**Finding the pressure that gives CaMgMn2Bi4 (Pmm2) a target density**

For CaMgMn2Bi4 (Pmm2), we search for the pressure that gives a density of 8.74 g/cm³ within 0.06 g/cm³, using PET-OMat-S in UPET 0.3.1. The data set contains runs at 0, 2, 4 and 6 GPa only.

We start at 2 GPa and obtain 8.34 g/cm³.

So far the result is too low. Because pressure raises the density, the next run uses 6 GPa and obtains 9.09 g/cm³.

From a linear estimate through the last two points, the target lies near 4.1 GPa. We take 4 GPa, the nearest setting, and get 8.71 g/cm³.

The target, 8.74 g/cm³, is reached within the tolerance, and the search stops.